# Searching crystals that contain indium for a wanted maximum zone-centre phonon frequency without LO shift

We want to find which of 10 crystals that contain indium has a maximum zone-centre phonon frequency without LO shift of 820.9 cm⁻¹, within 20.0 cm⁻¹. We calculate the maximum zone-centre phonon frequency without LO shift for one candidate at a time with HSE06 in VASP 6.6.1. The table below lists the volume per atom for each candidate, taken from earlier calculations.

```
candidate	volume per atom (Å³)
InBN2 (R3m)	10.44
MgInSb (half-Heusler)	29.36
InSiCN (P3m1)	12.51
MgZrInIr (F-43m)	17.79
InAsF6 (R-3)	16.55
InSbF6 (R-3)	17.57
AlInAs2 (P3m1)	25.52
ScInN2 (P4/nmm)	11.95
ScInS2 (R-3m)	22.77
InP (zinc blende)	25.67
```

To choose the next candidate, I rely on earlier results for crystals that contain indium: those with a larger volume per atom mostly have a lower maximum zone-centre phonon frequency without LO shift.

1. We begin the search with ScInS2. Its maximum zone-centre phonon frequency without LO shift comes out as 321.5 cm⁻¹.
2. Since the last value is too low, the next candidate is InSiCN, with a smaller volume per atom of 12.51 Å³. We obtain 829.5 cm⁻¹.

That is close enough to 820.9 cm⁻¹, and the search ends with this crystal.